At which biaxial strain in the (0001) plane does the density of GaAlP2 (R3m) reach 3.216 g/cm³? A deviation of 0.010 g/cm³ is allowed. The runs use SevenNet-0 in SevenNet 0.13.0. The settings at which a calculation may be performed are restricted to -4.5, -3, -1.5 and 0 %.

A first calculation at 0 % gives 3.093 g/cm³.

So far the result was too low. It is known that stretching a crystal usually lowers its density. That pointed to -1.5 % as the next setting. The run gave 3.155 g/cm³.

A linear estimate puts the target near -3.0 %. The nearest setting available is -3 %. There the result is 3.221 g/cm³.

This is within the tolerance. The search ends here.